Reaching a target lattice parameter b in MgZnSnO4 (Imma) by adjusting the pressure

The target is a lattice parameter b of 6.2089 Å for MgZnSnO4 (Imma), with a tolerance of 0.0030 Å. Runs with PBEsol in VASP are made at different values of the pressure until it is met. Calculations are available only at 0, 1.5, 3 and 6 GPa.

The search begins at 1.5 GPa, which yields 6.2227 Å. Because pressure usually shortens the lattice parameters, the search can respond to a value that is too high in a definite way. It continues with 3 GPa. That run gives 6.2078 Å. This lies within the tolerance of the target, and the search ends.